Which biaxial strain in the (001) plane gives Ca2RuO4 (Cmce) a volume per atom of 12.485 Å³, within 0.020 Å³? Runs with r2SCAN in VASP 6.6.1 are used to find it. Runs are available only at -2, -1, 0, +1 and +2 %.

Run one is at +1 % and gives 12.606 Å³.
The last result was too high. The next setting was chosen on the side indicated by a known effect. That effect is that stretching a crystal usually gives it more volume. With 0 %, the value is 12.499 Å³.
This value lies close enough to the target of 12.485 Å³. The search is complete.